HfNi2Si2 (I4/mmm): the biaxial strain in the (001) plane at which a target density is reached

For HfNi2Si2 (I4/mmm), the biaxial strain in the (001) plane is to be found at which the density comes to 8.69 g/cm³, with a tolerance of 0.01 g/cm³. The runs are done with PBEsol in VASP 6.6.1. The runs are restricted to -1, 0, +1 and +2 %.

The search is started at 0 %, where 8.84 g/cm³ results.

Because stretching a crystal usually lowers its density, a value that is too high indicates on which side the next setting should lie. The setting +2 % was taken and yielded 8.68 g/cm³. This result is accepted, as it falls within the tolerance of the target. The search required two runs.